The question is at which biaxial strain in the (11-20) plane the band gap of HgS (P3_221) comes to 1.56 eV, within 0.01 eV. It was answered by calculations with LDA using GPAW 26.7.0. Prior to these calculations, the structures were relaxed with HSE06+D3. No settings other than -1.5, -0.75, 0, +0.75 and +1.5 % can be used in the calculations.

At 0 %, the first calculation yielded 1.52 eV.

As the value was too low and the direction of change was not yet known, a second run was made at -1.5 %. It gave 1.45 eV.

By a linear estimate, the target is reached at about +0.86 %. The run at the nearest setting, +0.75 %, yielded 1.54 eV.

According to a straight line through the two latest results, the target lies at about +1.25 %. At +1.5 %, the nearest possible setting, 1.56 eV was obtained.

This result is within the tolerance, so the search was concluded.